The maximum zone-centre phonon frequency without LO shift of crystals that contain platinum: a search for a target value

There are 10 crystals that contain platinum to choose from. The aim is a maximum zone-centre phonon frequency without LO shift of 201 cm⁻¹, within 10 cm⁻¹. Candidates are calculated one after the other with PET-OMat-S in UPET 0.3.1. Each candidate's mean nearest-neighbour distance is available from earlier calculations. These values appear in the table that follows.

```
candidate   structure  mean nearest-neighbour distance (Å)
FeCoNiPt           Pm                                 2.51
PtSnO2           R-3m                                 2.08
Ga2In3Pt3        Pmm2                                 2.69
CuPt           P4/mmm                                 2.67
NiPd2PtSi2      P-4m2                                 2.43
SrPtS2O          Cmcm                                 2.40
Al6Ni2CuPt       P3m1                                 2.43
FeNi6Pt         Fm-3m                                 2.54
NiPtRu2          P3m1                                 2.58
MnPt7            Cmmm                                 2.75
```

Earlier results suggest a rule that holds for crystals that contain platinum. Where the mean nearest-neighbour distance is larger, the maximum zone-centre phonon frequency without LO shift is mostly lower. We follow this rule in choosing candidates.

First, Ga2In3Pt3 is calculated. Its maximum zone-centre phonon frequency without LO shift is 232 cm⁻¹.

The result lies above the target. We therefore turn to a crystal with a larger mean nearest-neighbour distance: MnPt7, at 2.75 Å. Its value is 201 cm⁻¹.

The result matches the target of 201 cm⁻¹. This crystal is the one sought.